# Matching a target mean nearest-neighbour distance of FeNi3Pt4 (P-4m2) through adjustment of the share of Ni replaced by Co

Calculations with SevenNet-l3i5 in SevenNet are used to find the share of Ni replaced by Co at which the mean nearest-neighbour distance of FeNi3Pt4 (P-4m2) matches 2.5874 Å, with a tolerance of 0.0010 Å. Runs were possible at 0, 16.7, 83.3 and 100 % only, and the discussion below is confined to these settings.

At 100 %, the initial calculation yields a value of 2.5594 Å.

The value obtained at the extreme setting used first is too low. This leaves only the settings on one side to be examined, beginning with 83.3 %, for which the calculation gives 2.5624 Å.

Proceeding in the same direction, as the last step was insufficient, the next run at 16.7 % yields 2.5771 Å.

Since the direction was correct but the step too small, the search proceeds further, to 0 %, where the value is 2.5877 Å.

As this value is within the tolerance of the target, the search is concluded, having required four runs in total.

Interpolation between the calculated points indicates that exactly 2.5874 Å would correspond to a setting of about 0.5 %.